Among 10 crystals that contain calcium, which one reaches a Debye temperature of 326.7 K within 10.0 K? The Debye temperature is calculated for a single candidate at a time, using PBEsol in the unnamed plane-wave code.

From earlier calculations, the mean nearest-neighbour distance of each candidate is already known, and the table below lists these values.

| candidate | structure | mean nearest-neighbour distance (Å) |
|---|---|---|
| Ca2TiFeO6 | P4/mmm | 2.017 |
| CaZn3Ga | I4mm | 2.621 |
| Sr4CaO5 | I4/m | 2.475 |
| CaIr2O6 | P-31m | 1.999 |
| Ca4As2O | I4/mmm | 2.547 |
| Ca2AsH | P4/mmm | 2.522 |
| CaPd5 | P6/mmm | 2.709 |
| Ca2LiMg2B3N6 | Fmmm | 1.697 |
| SrCaTa2O6 | P4/mmm | 2.160 |
| CaLi | CsCl type | 3.412 |

To choose the next candidate, we rely on a trend seen in earlier results for crystals that contain calcium: a larger mean nearest-neighbour distance mostly comes with a lower Debye temperature. We start with SrCaTa2O6, which gives 436.1 K. The result is above the target, so we pick a crystal with a larger mean nearest-neighbour distance. Ca2AsH, at 2.522 Å, gives 393.0 K. Too high, so we move to a larger mean nearest-neighbour distance and try CaPd5 (2.709 Å). Its result is 332.7 K. Its value matches the target of 326.7 K within the tolerance, so this is the crystal the search was meant to find.